Screening crystals that contain tantalum by density

We want a crystal with a density of 5.99 g/cm³, within 0.10 g/cm³, from a list of 11 crystals that contain tantalum. Method: MACE-MPA-0+D3(BJ), program: MACE, one candidate per run. Known mean atomic mass values for the candidates:

| candidate | mean atomic mass (u) |
|---|---|
| TaNb3Sb4 (Pmm2) | 118 |
| LuTaO4 (P-42_1m) | 70 |
| YScTa2O8 (P2) | 52 |
| ScTiTaO6 (P4_2nm) | 41 |
| YTaO4 (P2/c) | 56 |
| LaYTaNbO8 (C2) | 52 |
| Ba2TaBiO6 (C2/m) | 76 |
| LiTaO3 (R3c) | 47 |
| Y2TaNbO8 (C222) | 48 |
| ScTaPb2O6 (P2_1/c) | 74 |
| NaLiTa2O6 (R3) | 49 |

The choice is guided by earlier results for crystals that contain tantalum, where a higher mean atomic mass mostly came with a higher density.

YScTa2O8 goes first and gives 7.00 g/cm³.

The last result is above the target, so the search moves to a lower mean atomic mass. ScTiTaO6, with 41 u, gives 5.94 g/cm³.

This is the crystal we were looking for, found after two runs.